Elastic constant C44 among crystals of three elements

Goal: find, among 9 crystals of three elements, a crystal whose elastic constant C44 is within 6.0 GPa of 57.5 GPa. The elastic constant C44 of each candidate is calculated separately with SevenNet-l3i5 in SevenNet 0.13.0.

For each candidate, the volume per atom is known from earlier calculations:

| candidate | volume per atom (Å³) |
|---|---|
| GaNi6Sn (P-6m2) | 12.2 |
| AlCoCu (half-Heusler) | 14.2 |
| Ga5AsP4 (R3m) | 21.4 |
| Sr2NF (Fd-3m) | 19.3 |
| Hf5SiN8 (R-3m) | 12.4 |
| ZnHgO2 (P3m1) | 15.2 |
| Nb2BC (R-3m) | 11.9 |
| Ga2InN3 (P6_3mc) | 13.2 |
| HfMo2C3 (P-3m1) | 11.1 |

The search draws on a trend seen earlier for crystals of three elements: a larger volume per atom mostly comes with a lower elastic constant C44.

We start with Sr2NF: 36.6 GPa.

Too low. Next is ZnHgO2, whose volume per atom is smaller at 15.2 Å³. Result: 17.4 GPa.

The result for ZnHgO2 moved away from the target, against the rule of thumb, so the volume per atom is not all that counts. The search continues. Since the value is below the target, the next candidate has a smaller volume per atom: Ga2InN3 at 13.2 Å³, giving 61.2 GPa.

This crystal meets the target of 57.5 GPa, and the search stops here.